Search over biaxial strain in the (100) plane for a target volume per atom of CoSbO4 (I-4m2)

This search looks for the biaxial strain in the (100) plane that gives CoSbO4 (I-4m2) a volume per atom of 11.805 Å³ ± 0.030 Å³. The runs are made with PBE in VASP 6.6.1. The available settings are limited to -1.6, -0.8, 0, +0.8 and +1.6 %.

The search begins at 0 %, which gives 11.957 Å³.

So far the value is too high. It is known that stretching a crystal usually gives it more volume. This points to -0.8 % as the next setting. The result is 11.808 Å³. This lies within the tolerance. The search ends after two runs.